Suppose we need CsPbBr3 (cubic perovskite) with a density of 4.36 g/cm³, within 0.03 g/cm³. Which share of Br replaced by Cl achieves this? Calculations with PBE in GPAW will tell. Calculations are available only at the following settings: 0, 33.3, 66.7 and 100 %.

At 66.7 %, the first result is 4.13 g/cm³. The value is too low, but one result does not show the direction. A second run at 100 % gives 3.94 g/cm³. Next, a straight line through the two latest points suggests about 26 %. The nearest available choice, 33.3 %, yields 4.30 g/cm³. Continuing in the same direction to 0 % gives 4.44 g/cm³. No setting meets the target of 4.36 g/cm³. Its value falls between the results for 0 % and 33.3 %, which are neighbours, but both miss it. Of the two, 33.3 % comes closest at 4.30 g/cm³, and linear interpolation places the target at about 19 %.

Gathered in one place, the runs of this exercise are listed below in the sequence in which they were made.

```json
[
  {"share replaced (%)": 66.7, "density (g/cm³)": 4.13},
  {"share replaced (%)": 100, "density (g/cm³)": 3.94},
  {"share replaced (%)": 33.3, "density (g/cm³)": 4.30},
  {"share replaced (%)": 0, "density (g/cm³)": 4.44}
]
```